At what biaxial strain in the (0001) plane does the volume per atom of Zn3Cd3Se2S4 (P3m1) come to 23.226 Å³, within 0.050 Å³? Calculations with PBE in VASP provide the answer. I could run the calculations only at the following settings: -3, -2, -1 and 0 %.

I began at 0 %, which gave 24.206 Å³. The last result was too high, and because stretching a crystal usually gives it more volume, the following run used -1 %. It returned 23.888 Å³. A straight line through the last two runs reaches the target at about -3.1 %. The nearest available setting is -3 %, and it gave 23.255 Å³. I reached the target after three runs: -3 % gives 23.255 Å³.